The aim was to find the biaxial strain in the (001) plane at which the mean nearest-neighbour distance of Mn6GeSnC2 (P4/mmm) reached 2.0221 Å, within 0.0030 Å. This was answered with PET-OMat-S calculations in UPET 0.3.1. No runs were possible between or beyond the listed settings, which were -4.5, -3, -1.5 and 0 %.

At 0 %, the first run gave 2.0782 Å. The value so far was too high. Since stretching a crystal usually moves its atoms apart, the next run used -1.5 %, which gave 2.0589 Å.

A straight line through the last two runs reached the target at about -4.4 %. The nearest setting available, -4.5 %, gave 2.0240 Å. The result fell within the tolerance, and no further runs were needed.